Calculations with HSEsol in VASP 6.6.1 are used to find the biaxial strain in its plane at which the minimum direct gap of GeSe (single layer) comes to 1.16 eV, within 0.02 eV. Before these calculations, the crystal structures were relaxed with PBEsol. The available runs cover -1, 0, +1 and +2 % and nothing in between.

We start at 0 % and obtain 1.22 eV. The value is above the target. One point gives no direction, so we try +2 % next and get 1.42 eV. Treating the change between the last two runs as linear, we expect the target near -0.6 %. The run at -1 %, the nearest available, gives 1.11 eV. Between -1 % and 0 %, neighbours among the available settings, the results bracket the target of 1.16 eV without either landing inside the tolerance. -1 % comes closest, at 1.11 eV. Linear interpolation places the target at about -0.5 %.